# The maximum zone-centre phonon frequency without LO shift of crystals of space group P3m1: locating a crystal with a wanted value

Among 11 crystals of space group P3m1, the one with a maximum zone-centre phonon frequency without LO shift of 113 cm⁻¹ is to be found, to within 20 cm⁻¹. The candidates are calculated one at a time in UPET 0.3.1 with PET-OMat-S.

For each candidate, the mean nearest-neighbour distance has been calculated before. The values are as follows.

<table>
<tr><th>candidate</th><th>mean nearest-neighbour distance (Å)</th></tr>
<tr><td>Nb2Cr2SiC3</td><td>2.17</td></tr>
<tr><td>MgZnHgTe3</td><td>2.76</td></tr>
<tr><td>Al2InBi3</td><td>2.82</td></tr>
<tr><td>Ga8Sb3As4N</td><td>2.45</td></tr>
<tr><td>B6Sb5N</td><td>2.12</td></tr>
<tr><td>Y2GaBBi4</td><td>2.75</td></tr>
<tr><td>Al5GaSb3As3</td><td>2.55</td></tr>
<tr><td>TiAl3Cu</td><td>2.59</td></tr>
<tr><td>Pt2IrMo3Si3</td><td>2.51</td></tr>
<tr><td>Nb2Fe8WMo</td><td>2.47</td></tr>
<tr><td>AuBiTe2</td><td>2.89</td></tr>
</table>

In earlier results for crystals of space group P3m1, crystals with a larger mean nearest-neighbour distance mostly showed a lower maximum zone-centre phonon frequency without LO shift. Candidates are therefore picked with this trend in mind. A value of 344 cm⁻¹ is obtained for Pt2IrMo3Si3, the first candidate. This result is too high, so a crystal with a larger mean nearest-neighbour distance is chosen next: MgZnHgTe3, whose mean nearest-neighbour distance is 2.76 Å. It gives 248 cm⁻¹. A larger mean nearest-neighbour distance should bring the value down, so AuBiTe2 is chosen, with 2.89 Å. Its result is 124 cm⁻¹. The crystal that was sought has thus been found.